In this example we had 8 crystals of three elements and wanted to find one with an isotopically pure lattice thermal conductivity at 300 K of 30.8 W/(m K), within 2.0 W/(m K). We calculated the isotopically pure lattice thermal conductivity at 300 K with PBEsol in GPAW, one candidate at a time.

For each candidate, the Debye temperature was available from earlier calculations, and we gathered these values into the table below.

| candidate | elastic Debye temperature (K) |
|---|---|
| NbRhGe (half-Heusler) | 379.9 |
| BPO4 (I-4) | 687.1 |
| BaMg2As2 (P-3m1) | 318.2 |
| Al3AsP2 (I-4m2) | 467.9 |
| Be2SeS (I-42d) | 545.9 |
| TaCoSn (half-Heusler) | 366.3 |
| Al3As2P (P3m1) | 419.0 |
| CsKS (P4/nmm) | 158.3 |

Our choice was guided by earlier results for crystals of three elements. In those, a higher Debye temperature had mostly come with a higher isotopically pure lattice thermal conductivity at 300 K.

The first candidate was Al3As2P, and its isotopically pure lattice thermal conductivity at 300 K came out as 47.4 W/(m K).

Since the value was too high, the next candidate needed a lower Debye temperature. We took BaMg2As2 (318.2 K), which gave 5.7 W/(m K).

The last two results defined a straight line, which met the target at a Debye temperature of about 378.9 K. We chose NbRhGe (379.9 K) as the closest match and obtained 37.4 W/(m K).

A straight line through the last two results gave about 367.1 K for the Debye temperature we needed. The closest candidate still available was TaCoSn, at 366.3 K, and it gave 22.7 W/(m K).

At this point the search stopped without a match. Based on the results so far and the rule that guided the search, the crystal we wanted should have had a Debye temperature between 366.3 K and 379.9 K, but none of the untried candidates fell in that range. The closest result came from NbRhGe, with 37.4 W/(m K).